We seek the volume per atom at which the pressure of Hf (bcc) reaches -5.1 GPa within 0.5 GPa, using calculations with revPBE in the unnamed code. Computations were restricted to 20.093, 21.007, 21.919, 22.833, 23.523, 23.746, 24.392 and 25.573 Å³.

At 21.007 Å³, the first run yields 9.1 GPa.

23.746 Å³ is chosen next because the value is too high and a smaller volume means a higher pressure. It gives -3.5 GPa.

From a straight line through the last two results, the target lies at about 24.09 Å³. We run at 24.392 Å³, the nearest setting available, and obtain -6.0 GPa.

Neither 23.746 Å³ nor 24.392 Å³, which are neighbours among the available settings, gives a result within tolerance, although the target -5.1 GPa lies between their results. Of the two, 24.392 Å³ is closer, with -6.0 GPa. A linear estimate places the target at about 24.16 Å³.